Take WMoSe2S2 (P3m1). Which biaxial strain in the (0001) plane gives it a density of 6.968 g/cm³, to within 0.030 g/cm³? We'll find out by running PBE+D3(BJ) in VASP 6.6.1. The choices are 0, +1.5, +3 and +4.5 %. Those are the only settings we can run.

The first run is at 0 %, and it gives 7.512 g/cm³. Right now we are too high. Here is the physics: stretching a crystal usually lowers its density. That points to +1.5 %. The result is 7.330 g/cm³. Put a straight line through those two points. The target sits at roughly +4.5 %. We run +4.5 %, the nearest setting, and get 6.986 g/cm³. That is close enough to 6.968 g/cm³. The search is done after three runs.